Here's the question. At what strain along [0001] under uniaxial stress does the mean nearest-neighbour distance of Ti9Nb (P-6m2) reach 2.8193 Å, within 0.0030 Å? We answer it with PBEsol calculations in VASP. Runs are possible at -3, -1.5, 0, +1.5 and +3 %. That's the full list.

First run: 0 %. Result: 2.8346 Å. Our value is too high. Because stretching a crystal usually moves its atoms apart, the next step is −3 %. It gives 2.7992 Å. A linear estimate from the last two runs says about −1.3 %. Closest available is −1.5 %. It gives 2.8178 Å. That is close enough to 2.8193 Å. The search is done after three runs.